This entry records the search for the strain along [0001] under uniaxial stress at which the static permittivity of Cd2SiGeO6 (R3) reaches 13.4, within 0.1. Each run is a PBEsol calculation performed in the unnamed plane-wave code. Calculations are available only at the following settings: 0, +0.8, +1.6 and +2.4 %.

At +2.4 %, the initial calculation yields 14.0. At the extreme setting used first, the value was too high. This leaves only the settings on one side to be tried. The run at +1.6 % gives 13.7. A straight line through the last two runs reaches the target at about +0.80 %. The nearest available setting is +0.8 %, which gives 13.4. This value meets the target of 13.4 within the tolerance, which concludes the search.